Calculations with r2SCAN in VASP were used to find the pressure at which the volume per atom of Ca4CI4 (I4/mmm) came to 28.7 Å³, to within 0.1 Å³. Runs were available for 0, 1.5, 3 and 4.5 GPa, and only for these.

A first run was made at 0 GPa. It gave 29.8 Å³. 3 GPa was run next and gave 27.8 Å³. It lay on the side indicated by physics, since pressure lowers the volume per atom and the value so far had been too high. A linear estimate from the last two runs put the target at about 1.7 GPa. The run was made at 1.5 GPa, the closest setting available, and gave 28.7 Å³. Since this met the target within the tolerance, the search was complete after three runs.